The target is a bulk modulus of 207.7 GPa ± 8.0 GPa. Among 16 crystals of three elements, candidates are calculated one by one using PET-OMAD-S (UPET 0.3.1). Earlier calculations give the volume per atom of each candidate:

| candidate | structure | volume per atom (Å³) |
|---|---|---|
| Al3Cu2Ag | P2/m | 14.16 |
| Mg2ZnSi2 | P2/c | 18.53 |
| NbSi4C5 | P3m1 | 11.08 |
| In2AuSb2 | P-1 | 24.61 |
| AgTeSe2 | I4/mmm | 22.72 |
| Sc3Rh2Ru | P-3m1 | 16.00 |
| Mg6HgTe7 | R3m | 33.52 |
| Li2AgSn | F-43m | 17.00 |
| Sc5AlN6 | C2/m | 10.70 |
| YIn2N3 | P-3m1 | 13.12 |
| Ti3Nb2N5 | I4/mmm | 9.82 |
| BaMgAl3 | I-4m2 | 24.46 |
| YScN2 | C2/m | 12.76 |
| AlGa2Bi3 | P-3m1 | 25.27 |
| Hf2TaC3 | P-3m1 | 11.73 |
| MgZn2Cu | P4/mmm | 14.44 |

Earlier results for crystals of three elements show that a larger volume per atom mostly accompanies a lower bulk modulus. This trend guides the choice of candidates. For MgZn2Cu, the first candidate, the calculated bulk modulus is 78.9 GPa. The last value lies below the target. Moving to a smaller volume per atom, Sc5AlN6 (10.70 Å³) is calculated, and 205.2 GPa is obtained. The crystal therefore matches the target of 207.7 GPa within tolerance, after two runs.